### Te2C (Pa-3): reaching a set band gap by adjusting pressure

I am looking for the pressure at which the band gap of Te2C (Pa-3) comes to 1.6 eV (within 0.1 eV), using B3LYP in VASP. For the structures I used geometries previously relaxed with r2SCAN+D3(BJ). I can only run calculations at the following settings: 0, 1.5, 3 and 6 GPa.

My first calculation was at 1.5 GPa. The result is 1.9 eV.

The value is too high so far. With only one point the direction is unknown, so next I calculated at 3 GPa and got 1.6 eV.

With that, the target of 1.6 eV is met within the tolerance, after two runs in total.